Among 10 crystals of space group P-1, a crystal is sought whose band gap is 1.18 eV ± 0.10 eV. Candidates are calculated one by one with GLLB-SC in GPAW. Structures: relaxed with PBE+D3(BJ) prior to these calculations.

The following table gives the known mean atomic mass of all candidates.

| candidate | mean atomic mass (u) |
|---|---|
| ZrBr2Cl2 | 64.4 |
| P2S3 | 31.6 |
| VAsO5 | 29.4 |
| MoTe4Br | 114.4 |
| CaZn2CdBr8 | 76.9 |
| Re3Te2Se2Br | 131.5 |
| TeI | 127.2 |
| NbSe2Br2 | 82.1 |
| ReSeS | 99.1 |
| As2S3 | 49.2 |

Among crystals of space group P-1, a higher mean atomic mass has in earlier results mostly gone with a smaller band gap. The choice of candidates follows this rule. Re3Te2Se2Br is calculated first. Its band gap is 0.90 eV. The value is below the target, which calls for a lower mean atomic mass. TeI, at 127.2 u, gives 1.24 eV. With 1.24 eV, TeI meets the target of 1.18 eV after two runs.